# Searching over thickness of a film with (10-11) faces for a target mean nearest-neighbour distance in Ru (hcp)

For Ru (hcp) I wanted the thickness of a film with (10-11) faces at which the mean nearest-neighbour distance reaches 2.645 Å, within 0.001 Å. I searched for it with EAM calculations in LAMMPS 22 Jul 2025. The settings are limited to 4.1, 6.1, 8.2 and 10.2 Å, so any run has to use one of them.

I began with a run at 4.1 Å and got 2.630 Å. My first run used a setting at one end of the available range, and its value was already too low. That left only the settings on one side, so I ran 8.2 Å next, which gave 2.643 Å. Since the last step helped but fell short, I moved on to 10.2 Å, which gave 2.645 Å. Since this lies within the tolerance, no further runs were needed. The search took three runs in total.